I go through 10 films that contain silicon one by one, calculating the work function with PBEsol in GPAW 26.7.0, until one is within 0.03 eV of 3.94 eV.

From earlier calculations I already have the mean nearest-neighbour distance of each candidate:

| candidate | crystal structure | film | mean nearest-neighbour distance (Å) |
|---|---|---|---|
| WMo2Si6(001) | C222 | 19.7 Å | 2.52 |
| ZrTaSi4(110) | F222 | 8.5 Å | 2.55 |
| YAlSi(110) | Cmcm | 11.1 Å | 2.70 |
| WMoSi4(100) | C2/m | 7.8 Å | 2.54 |
| MnSi(001) | P2_13 | 6.7 Å | 2.33 |
| Ti2SiGe3(001) | P2/c | 8.7 Å | 2.56 |
| CoAuSiGe(100) | Pmn2_1 | 5.4 Å | 2.33 |
| TiNbSi4(010) | Amm2 | 7.0 Å | 2.47 |
| ZrTiSi3Ge(100) | C2 | 6.5 Å | 2.55 |
| Ca2MgScSi2(11-20) | – | 9 Å, Sc at the surface | 2.78 |

I go by a trend from earlier results for films that contain silicon: the ones with a larger mean nearest-neighbour distance mostly have a smaller work function.

1. For ZrTaSi4(110), the first candidate, the work function is 4.24 eV.
2. Too high, so next a crystal with a larger mean nearest-neighbour distance: YAlSi(110), at 2.70 Å. It gives 4.07 eV.
3. Too high. I switch to a larger mean nearest-neighbour distance, choosing Ca2MgScSi2(11-20) at 2.78 Å: 3.48 eV.

Stopping the search. The rule I followed, together with the results so far, points to a mean nearest-neighbour distance between 2.70 Å and 2.78 Å for the crystal I am after. I have no untried candidate in that window. Of everything I computed, YAlSi(110) came closest, at 4.07 eV.